We search 11 crystals of space group R-3m for one with a mean nearest-neighbour distance of 2.207 Å within 0.030 Å, calculating mean nearest-neighbour distance with PBEsol in GPAW for one candidate at a time. Known values of mean atomic mass for all candidates are as follows.

```
candidate	mean atomic mass (u)
TlBiTe2	167
Nb8C5	62
SrCaO2	40
KSnS2	55
ZnGeN2	42
AlCu	45
SrMgF4	31
K2CaC2O6	22
Hg6As3P	146
Sn2TeS3	77
WMo3	118
```

Previous results for crystals of space group R-3m establish a tendency for the mean nearest-neighbour distance to be larger where the mean atomic mass is higher. The search makes use of this. For TlBiTe2, the first candidate, the calculated mean nearest-neighbour distance is 3.182 Å. This is above the target, so the next candidate has a lower mean atomic mass: KSnS2, with a mean atomic mass of 55 u. It gives 2.832 Å. The next candidate, K2CaC2O6, has a lower mean atomic mass of 22 u, chosen because the last result was too high. Its result is 1.661 Å. Assuming a straight line through the last two results, the target lies at a mean atomic mass of about 37 u. SrCaO2 (40 u) is closest and yields 2.456 Å. A straight line through the last two results places the target at a mean atomic mass of about 34 u. The closest remaining candidate is SrMgF4 (31 u), which gives 2.190 Å. With this result, the crystal matching the target of 2.207 Å is found.